**Biaxial strain in the (0001) plane required for a given mean nearest-neighbour distance of HfMoN2 (P-3m1)**

Calculations with PET-OMat-S in UPET are used to find the biaxial strain in the (0001) plane that gives HfMoN2 (P-3m1) a mean nearest-neighbour distance of 2.2295 Å, with a tolerance of 0.0030 Å. Runs are available at -4.5, -3, -1.5 and 0 % and at no intermediate or further settings.

At −3 %, the first calculation gives 2.2076 Å.
So far the result is too low. From physics, stretching a crystal usually moves its atoms apart. Accordingly, −1.5 % was run next, and it gave 2.2211 Å.
A straight line through the last two runs reaches the target at about −0.6 %. The nearest available setting is 0 %, which gives 2.2343 Å.
The target of 2.2295 Å lies between the results for −1.5 % and 0 %, which are neighbouring settings, but neither result is within the tolerance. The closest is 0 %, with 2.2343 Å. A straight line between the two results reaches the target at about −0.5 %.